Which pressure gives Al3GaSb4 (P-4m2) the wanted lattice parameter c

For Al3GaSb4 (P-4m2), we look for the pressure at which the lattice parameter c equals 12.07 Å to within 0.02 Å. Each run uses LDA in VASP. The setting can take the values 0, 2, 4 and 8 GPa, and runs at intermediate settings are not possible.

We start at 0 GPa and obtain 12.20 Å. The current result is too high, and pressure usually shortens the lattice parameters. The search accordingly continues with 4 GPa and obtains 11.94 Å. The straight line through the last two results meets the target at roughly 2.0 GPa. Running at the nearest setting, 2 GPa, gives 12.06 Å. Three runs were needed. The final run at 2 GPa gives 12.06 Å, which meets the target.